Our question concerns InTe (I4/mcm): what strain along [110] under uniaxial stress brings its density to 6.005 g/cm³, give or take 0.004 g/cm³? To find out, we run PBE calculations in VASP 6.6.1. The calculations in this exercise can only be run at the following settings: -2.25, -1.5, -0.75 and 0 %.

The first calculation, at 0 %, yields 5.975 g/cm³. Our current result is too low, and we know that stretching a crystal usually lowers its density. This tells us which side of the range to search, and the next run, with -1.5 %, gives 6.030 g/cm³. A straight line through the last two runs reaches the target at about -0.82 %. The nearest available setting is -0.75 %, and it gives 6.003 g/cm³. This lies within the tolerance of the target, so the search ends here.